Finding a crystal with a chosen band gap among crystals that contain aluminium

We have 10 crystals that contain aluminium and want the one whose band gap is 0.81 eV, give or take 0.04 eV. Each candidate is calculated separately with WC in GPAW. The crystal structures were relaxed beforehand with PBE, not with the method used for these values.

Here are the candidates with their mean atomic mass, which is known beforehand.

```
candidate          mean atomic mass (u)
AlNiCuPt (F-43m)                  86.08
Al2GaIn3AsP5 (Cm)                 58.16
AlB4SbAs4 (Cm)                    49.17
AlGa2Sb2As (Imm2)                 80.81
Al2Cu (I4/mcm)                    39.17
YAlSi2O7 (C2/m)                   25.82
V4AlTe8 (F-43m)                   96.27
AlGaInAs3 (P3m1)                  72.72
AlGaInP3 (P3m1)                   50.74
Al8SbP7 (Cm)                      34.65
```

Earlier results for crystals that contain aluminium show that those with a higher mean atomic mass mostly have a smaller band gap. That is a useful guide when choosing the next candidate. Starting with AlGaInAs3, the result is 0.00 eV. The result is below the target, so I moved to a crystal with a lower mean atomic mass, namely Al2GaIn3AsP5 (58.16 u). That gives 0.83 eV. So this crystal is the one, found after two runs.